Objective: a band gap of 3.4 eV ± 0.1 eV among 10 crystals of three elements. Method: rSCAN in VASP 6.6.1, one candidate per run. The crystal structures were relaxed with r2SCAN beforehand.

For guidance, the mean atomic mass of each candidate is known and tabulated here.

```
candidate  structure  mean atomic mass (u)
W3PN2          P-62c                101.75
Nb3MoO6           R3                 47.07
AgReO4        I4_1/a                 59.68
InCu7O4         C2/m                 51.97
In2CdSe4         I-4                 93.99
CsNiCl3     P6_3/mmc                 59.59
Ca2Nb2O7        C2/m                 34.36
NaZnP         P4/nmm                 39.78
Ge2SiN4       P2_1/m                 32.77
CoNi6Sn       P4/mmm                 66.23
```

Earlier results for crystals of three elements show that those with a higher mean atomic mass mostly have a smaller band gap. This guides the choice of candidates. First candidate: In2CdSe4. Calculated band gap: 1.4 eV. The value falls short of the target. Next is AgReO4, which has a lower mean atomic mass (59.68 u). Result: 2.2 eV. Since the result is below target, Nb3MoO6 is chosen for its lower mean atomic mass of 47.07 u. It gives 0.0 eV. Against the rule of thumb, the result for Nb3MoO6 increased the distance to the target. Mean atomic mass does not account for everything, so further candidates are calculated. Since the result is below target, Ge2SiN4 is chosen for its lower mean atomic mass of 32.77 u. It gives 3.4 eV. This crystal meets the target, and no further candidates need to be checked.